We want to find, among 12 crystals of space group Pmm2, one whose maximum zone-centre phonon frequency without LO shift is 368.3 cm⁻¹ to within 20.0 cm⁻¹. Each candidate is calculated in turn with MACE-MPA-0 in MACE 0.3.16.

We start from the mean nearest-neighbour distance of each candidate, which earlier calculations provide, as shown in the following table.

```
candidate    mean nearest-neighbour distance (Å)
LiNb2AlO6                                  1.905
Ba3Sn4PbO12                                2.214
CoAg2Sn                                    2.806
V2W2CN3                                    2.126
MgVPBr                                     2.482
YSc6InN8                                   2.254
RuWCN                                      2.134
Al3In3AsP5                                 2.446
LiInPb2O6                                  2.088
SrZrTiPbO6                                 2.071
Mg2TiSnO6                                  1.940
TiTaCo5Ru                                  2.562
```

The choice is guided by a pattern seen in earlier results for crystals of space group Pmm2: a larger mean nearest-neighbour distance mostly comes with a lower maximum zone-centre phonon frequency without LO shift.

The first candidate is Ba3Sn4PbO12, and its maximum zone-centre phonon frequency without LO shift comes out as 681.8 cm⁻¹. The target lies below this value. The next crystal should have a larger mean nearest-neighbour distance, and TiTaCo5Ru, at 2.562 Å, is chosen. Its result is 251.5 cm⁻¹. A straight line through the last two results puts the target at a mean nearest-neighbour distance of about 2.468 Å. Of the remaining candidates, MgVPBr comes nearest with 2.482 Å, and it gives 370.4 cm⁻¹. That matches the target of 368.3 cm⁻¹ closely enough, and this crystal is the one the search was after.